**The strain along [110] under uniaxial stress at which MgH2 (rutile) reaches a target volume per atom**

The task: find the strain along [110] under uniaxial stress at which MgH2 (rutile) has a volume per atom of 10.106 Å³, to within 0.008 Å³. We compute with AM05 in ABINIT 10.8.3. Runs are possible at -1, -0.5, 0, +0.5 and +1 %, and at no other setting.

A first run at +0.5 % returns 10.224 Å³.

We know that stretching a crystal usually gives it more volume. With the current value too high, this points to -0.5 %, which yields 10.142 Å³.

A linear estimate puts the target at about -0.94 %. The closest available setting is -1 %, which yields 10.101 Å³.

The result meets the target 10.106 Å³ within the tolerance, and we stop here after three runs.

Below, the runs appear in the order in which we perform them.

| strain (%) | volume per atom (Å³) |
|---|---|
| 0.5 | 10.224 |
| -0.5 | 10.142 |
| -1 | 10.101 |